The aim is to find, among 11 crystals of space group Pmmm, one with a Young's modulus of 167.41 GPa (tolerance 7.00 GPa). Each candidate is calculated in turn with PET-OMat-S in UPET.

Earlier calculations give the volume per atom of each candidate:

| candidate | volume per atom (Å³) |
|---|---|
| CoAgPdPt | 15.1 |
| Ta3Ge5 | 17.1 |
| Al4NiPtIrRu | 13.4 |
| ZrTiSi2 | 16.5 |
| Mn2FeNi3 | 11.9 |
| MnZnPd2 | 14.8 |
| Ti8Si7Ge | 14.9 |
| FePd3 | 14.7 |
| LiLaCdSb2 | 26.6 |
| RbLaSi4 | 27.4 |
| NiPtW2 | 14.6 |

Among crystals of space group Pmmm, a larger volume per atom has mostly gone with a lower Young's modulus in earlier results. The choice follows this.

1. Starting with LiLaCdSb2, the Young's modulus comes out as 58.18 GPa.
2. Below the target, hence Ta3Ge5 next, whose volume per atom of 17.1 Å³ is smaller. Result: 163.33 GPa.

Ta3Ge5 reaches 163.33 GPa, which meets the target.